# Target maximum zone-centre phonon frequency without LO shift within a group of crystals that contain mercury

Search over 13 crystals that contain mercury for a maximum zone-centre phonon frequency without LO shift of 369.47 cm⁻¹, within 9.00 cm⁻¹. Method: PBE+D3. Program: SIESTA. One candidate per run.

The table below gives the volume per atom of every candidate. These values come from earlier calculations.

```
candidate     structure  volume per atom (Å³)
MgHgS2              R3m                24.379
Ba2ZnHgO4        P4/mmm                18.897
CdHgS2            P-4m2                25.056
MgHgSe2            P3m1                27.567
MgHgS2            P-4m2                24.288
Hg4Te3Se          P-43m                33.789
MgHgTeSe            R3m                30.193
Cd2HgTe3           P3m1                35.599
Mg2CdHg2S5        I-4m2                24.568
HgSe        zinc blende                29.664
HgCdSe2           P-4m2                28.526
ZnHgSe2            P3m1                25.727
HgCdSe2            P3m1                28.527
```

For crystals that contain mercury, earlier results indicate that the maximum zone-centre phonon frequency without LO shift is mostly lower where the volume per atom is larger. The search uses this to decide which candidate to try. Run 1 is Hg4Te3Se. Its maximum zone-centre phonon frequency without LO shift comes out as 157.73 cm⁻¹. The result is below the target. ZnHgSe2 has a smaller volume per atom (25.727 Å³) and is tried next. It gives 228.18 cm⁻¹. Below the target. A smaller volume per atom is needed, so MgHgS2 (P-4m2) comes next, with 24.288 Å³. Its result is 371.40 cm⁻¹. This is the one that was looked for, with the target of 369.47 cm⁻¹ met.